The question addressed is at which biaxial strain in the (110) plane the band gap of InBN2 (P-4m2) comes to 0.913 eV, within 0.006 eV. It is answered with WC calculations in GPAW. The crystal structures had been relaxed beforehand with PBEsol. Runs are possible only at the following settings: -1, -0.5, 0, +0.5 and +1 %.

At 0 %, a value of 0.883 eV is obtained in the first run. This is too low, and one run does not show which way to go, so a second run is made at −0.5 %. It gives 0.898 eV. A linear estimate from the last two runs places the target at about −1.00 %. The run is made at −1 %, the nearest available setting, and gives 0.913 eV. This lies within the tolerance of the target, and the search is stopped here.